The task is to find the strain along [11-20] under uniaxial stress at which In3SbAs2 (P3m1) has a volume per atom of 30.49 Å³, within 0.02 Å³. The calculations are carried out with PBEsol in VASP. Calculations can only be run at the following settings: -1.5, -0.75, 0, +0.75 and +1.5 %.

A first run at 0 % yields 30.36 Å³. The value so far is too low. Since stretching a crystal usually gives it more volume, the next setting should be +0.75 %, which gives 30.43 Å³. From a straight line through the two most recent points, the target lies near +1.39 %. At +1.5 %, the nearest available setting, the result is 30.53 Å³. The target of 30.49 Å³ lies between the results for +0.75 % and +1.5 %, which are neighbouring settings, but neither result falls within the tolerance. The closer of the two is +1.5 %, with 30.53 Å³. A straight line between the two results would reach the target at about +1.20 %.